Which of 14 crystals of space group Im-3m has a Debye temperature of 174.9 K, within 10.0 K? We calculated the Debye temperature with MACE-MPA-0 in MACE, one candidate at a time. The following table gives the mean nearest-neighbour distance of the candidates, taken from earlier calculations.

| candidate | mean nearest-neighbour distance (Å) |
|---|---|
| Mn3Fe5 | 2.441 |
| NbMo7 | 2.750 |
| Ga4Co | 2.393 |
| Hf4Ni7Ge6 | 2.532 |
| V7Pt | 2.603 |
| Ga4Fe | 2.385 |
| Al12Ag3Au | 2.858 |
| Ti3AlCo4 | 2.547 |
| Ti12Al3InN4 | 2.242 |
| Cs4GePb3Br12 | 3.174 |
| Ca3Cd8 | 3.088 |
| Ta4Co7Ge6 | 2.481 |
| Ta3NbRh12 | 2.760 |
| Nb3W5 | 2.793 |

Earlier results establish a tendency within crystals of space group Im-3m: those with a larger mean nearest-neighbour distance mostly have a lower Debye temperature. The candidates were chosen with this in mind.

The calculation for Ga4Co, taken first, gives 344.0 K.

As the result exceeds the target, we turned to a crystal with a larger mean nearest-neighbour distance, namely Ta3NbRh12 (2.760 Å), which yields 453.6 K.

The outcome for Ta3NbRh12 does not follow the rule of thumb, suggesting that the mean nearest-neighbour distance accounts for only part of the variation. To lower the result, we selected a crystal with a larger mean nearest-neighbour distance: Cs4GePb3Br12, at 3.174 Å. Its calculation yields 137.4 K.

Linear estimation from the two most recent results points to a mean nearest-neighbour distance of about 3.125 Å. Among the remaining crystals, Ca3Cd8, with 3.088 Å, is closest and gave 183.7 K.

The result for Ca3Cd8, 183.7 K, lies within the tolerance, and the search ends after four runs.